The question is this. At what biaxial strain in the (11-20) plane does the mean nearest-neighbour distance of Ga2SbP (R3m) reach 2.4155 Å, within 0.0030 Å? We answer it with PET-MAD-S 1.6 calculations in UPET 0.3.1. Only a fixed set of settings is allowed: -3.6, -2.4, -1.2 and 0 %.

To begin, we take 0 %. This yields 2.4534 Å. The result so far is too high. Physics gives a guide here: stretching a crystal usually moves its atoms apart. Following it, we choose -1.2 % and obtain 2.4347 Å.

A linear estimate from the last two points puts the target near -2.4 %. We run at -2.4 %, the closest setting on offer, and get 2.4172 Å. That is close enough to 2.4155 Å. The search stops after three runs.